Tuning the mean nearest-neighbour distance of BP (zinc blende) by biaxial strain in the (001) plane

Target: a mean nearest-neighbour distance of 1.938 Å for BP (zinc blende), within 0.003 Å. Variable: biaxial strain in the (001) plane. Method: PET-OMat-S in UPET. Runs can be made only at -3, -1.5, 0, +1.5 and +3 %. Settings in between cannot be run.

A first calculation at 0 % yields 1.968 Å.
Because stretching a crystal usually moves its atoms apart and the current value is too high, the next setting to try is -3 %. This yields 1.938 Å.
This lies within the tolerance. The search ends.